The goal here is to find, among 13 point defects in crystals that contain tungsten, a crystal with a change in volume per atom of −0.61 %, within 0.10 %. Each candidate is calculated separately with SevenNet-l3i5+D3(BJ) in SevenNet. The table below collects the distance to the site's neighbours of the candidates, taken from earlier calculations.

\begin{tabular}{lrrr}
\hline
candidate & crystal structure & defect & mean distance to neighbours (Å) \\
\hline
WMo3S8 & Pmm2 & P-doped, cell of 24 atoms & 2.415 \\
WSeS & P3m1 & 25\% As & 2.541 \\
W4Te3Se5 & P3m1 & Sb-doped, cell of 36 atoms & 2.748 \\
W2TeS3 & R3m & Ga-doped, cell of 24 atoms & 2.605 \\
WMoTeS3 & P3m1 & Re-doped, cell of 24 atoms & 2.530 \\
WMoS4 & R3m & Cr-doped, cell of 24 atoms & 2.325 \\
WMoTe2S2 & P3m1 & P-doped, cell of 24 atoms & 2.417 \\
W2Mo2Se7S & Pm & P-doped, cell of 24 atoms & 2.419 \\
WTeSe & P3m1 & 8.33\% Bi & 2.837 \\
WSe2 & P6\_3/mmc & Ru-doped, cell of 24 atoms & 2.496 \\
WS2 & P6\_3/mmc & Lu-doped, cell of 24 atoms & 2.533 \\
W3MoS8 & Pmm2 & Br-doped, cell of 24 atoms & 2.587 \\
WMo3Se4S4 & P3m1 & 25\% As & 2.558 \\
\hline
\end{tabular}

For point defects in crystals that contain tungsten, a larger distance to the site's neighbours has mostly gone together with a larger change in volume per atom in earlier results, and this helps us decide which candidate to try. We begin with Ru-doped WSe2. Its change in volume per atom comes out as −0.26 %. Too high. The next choice is P-doped W2Mo2Se7S, with a smaller distance to the site's neighbours of 2.419 Å, and it yields −0.59 %. That is close enough to −0.61 %, and the search among the crystals is complete.